For Li2CdSiTe4 (I-4), the shear strain between [100] and [001] is sought at which the mean nearest-neighbour distance equals 2.6413 Å to within 0.0005 Å. Each run uses PBE in the unnamed plane-wave code. The available settings are limited to 0, +2.25, +4.5 and +6.75 %.

A first calculation at 0 % gives 2.6460 Å. With the extreme setting already giving too high a value, only settings in one direction are left to test. Next is +2.25 %, with a result of 2.6428 Å. The target is not yet reached in this direction. At +6.75 %, further on, the value is 2.6377 Å. Drawing a straight line through the last two results gives about +3.6 % for the target. We use +4.5 %, the nearest available setting, and obtain 2.6401 Å. Between the adjacent settings +2.25 % and +4.5 % the result crosses 2.6413 Å, but neither run is within the tolerance. Of the two, +4.5 % comes closest with 2.6401 Å. Interpolating linearly, the target would be reached near +3.5 %.